**Control of the minimum direct gap of InAlN2 (P3m1) by biaxial strain in the (0001) plane**

This search seeks the biaxial strain in the (0001) plane at which the minimum direct gap of InAlN2 (P3m1) equals 1.902 eV within 0.003 eV, computed with G0W0@PBE in VASP. Structures were relaxed beforehand with PBEsol. The accessible settings are restricted to -1.6, -0.8, 0, +0.8 and +1.6 %.

Starting at +0.8 % gives 1.896 eV. A second point is needed, as the value is too low and its trend unknown. At −0.8 %, it is 1.849 eV. The direction was wrong. On the opposite side, at +1.6 %, the result is 1.903 eV. This is within tolerance of the target, and no further runs are needed. Interpolated, the setting for exactly 1.902 eV is about +1.486 %.

The following table collects all runs above, in order of execution.

```
strain (%)  minimum direct gap (eV)
0.8                           1.896
−0.8                          1.849
1.6                           1.903
```